## Screening crystals that contain indium by effective electron mass

Which of 12 crystals that contain indium has an effective electron mass of 0.32 mₑ, within 0.01 mₑ? We calculate the effective electron mass for one candidate at a time with r2SCAN+rVV10 in VASP 6.6.1. These calculations start from structures relaxed with PBEsol.

The following table gives the minimum direct gap of the candidates, taken from earlier calculations.

| candidate | structure | minimum direct gap (eV) |
|---|---|---|
| ScInS3 | P6_3/mmc | 1.54 |
| LuGa2InO6 | P-3m1 | 2.78 |
| AlInO3 | R3c | 3.07 |
| ScInO3 | P6_3/mmc | 2.91 |
| GaIn3O6 | R3 | 2.13 |
| TaInGe2O6 | P4/mmm | 1.93 |
| AlIn4P5 | R3m | 1.43 |
| In2S3 | Cc | 2.06 |
| AlInO3 | P6_3/mmc | 3.27 |
| Ga3InP4 | R3m | 1.45 |
| RbInTe2 | I4/mcm | 1.67 |
| ScInSe3 | P6_3/mmc | 0.57 |

For crystals that contain indium, earlier results link a larger minimum direct gap to a larger effective electron mass in most cases. The choice of candidates follows this rule.

For ScInSe3, the first candidate, the calculation gives 0.10 mₑ. We need a higher value and therefore a larger minimum direct gap. The next candidate, AlIn4P5 (1.43 eV), yields 0.11 mₑ. Since the value is below the target, the next choice is GaIn3O6, whose minimum direct gap is larger at 2.13 eV. The result is 0.20 mₑ. A straight line through the last two results puts the target at a minimum direct gap of about 3.06 eV. Of those left, AlInO3 (R3c) comes nearest (3.07 eV), and it gives 0.31 mₑ. This is the crystal the search was looking for.